## Matching a target formation energy within crystals of four elements

The aim is to identify, among 11 crystals of four elements, a crystal with a formation energy of −0.60 eV/atom within 0.09 eV/atom, calculating the formation energy of one candidate after another with AM05 in SIESTA.

Earlier calculations have already provided the volume per atom of every candidate, summarised in the table that follows.

```
candidate,volume per atom (Å³)
MgZr2N3Cl (P4/mmm),13.601
CaMnSeS (R3m),20.748
Cd2SnTeS2 (Imm2),23.729
Al6GaAs6P (Cm),22.898
Li2NbBiS6 (R-3),21.360
BaCaTi2O6 (Amm2),12.168
CuAgPdSn (Pmn2_1),15.992
ZrHfW2O8 (P2/m),11.941
NaLi2CuO2 (I4mm),11.922
RbAu3PI (P3m1),32.047
SiGePb2O8 (Pm),11.577
```

Earlier results for crystals of four elements show that those with a larger volume per atom mostly have a higher formation energy, and this guides the choice of candidates.

The calculation for RbAu3PI, the first candidate, yields a formation energy of −0.20 eV/atom.

That is too high, so a crystal with a smaller volume per atom is chosen next: Cd2SnTeS2, whose volume per atom is 23.729 Å³. It gives −0.39 eV/atom.

A straight line through the last two results puts the target at a volume per atom of about 14.535 Å³. Of the candidates left, MgZr2N3Cl comes nearest, at 13.601 Å³, and gives −1.65 eV/atom.

By a linear estimate from the last two results, the target corresponds to a volume per atom near 22.041 Å³. The closest remaining candidate is Li2NbBiS6 (21.360 Å³), which yields −0.56 eV/atom.

The result lies within the allowed deviation from the target, and this crystal ends the search.